Search among 11 crystals of two elements for a band gap of 1.66 eV (tolerance 0.10 eV). Each candidate run separately, PBEsol+U in Quantum ESPRESSO.

Candidates with their mean nearest-neighbour distance, as calculated before:

| candidate | mean nearest-neighbour distance (Å) |
|---|---|
| SiO2 (P4_12_12) | 1.620 |
| CO2 (Fd-3m) | 1.365 |
| HgS (zinc blende) | 2.548 |
| HfO2 (P4_2/nmc) | 2.067 |
| GeO2 (I4_1/amd) | 1.876 |
| ZrO2 (P4_2/nmc) | 2.074 |
| CdS (zinc blende) | 2.526 |
| ZnS (zinc blende) | 2.330 |
| CuI (zinc blende) | 2.597 |
| MgO (zinc blende) | 1.981 |
| MgS (zinc blende) | 2.446 |

Among crystals of two elements, those with a larger mean nearest-neighbour distance have mostly had a smaller band gap in earlier results, so the search uses mean nearest-neighbour distance as a guide.

The first candidate, ZnS, gives 2.24 eV.

Above target. The next candidate, MgS, has a larger mean nearest-neighbour distance of 2.446 Å and returns 3.33 eV.

Against the heuristic: MgS is further from the target. Mean nearest-neighbour distance is not all that counts. Continuing. With the last value too high, CuI is taken next, as its mean nearest-neighbour distance (2.597 Å) is larger. The calculation yields 1.72 eV.

This crystal fits. No further candidates checked.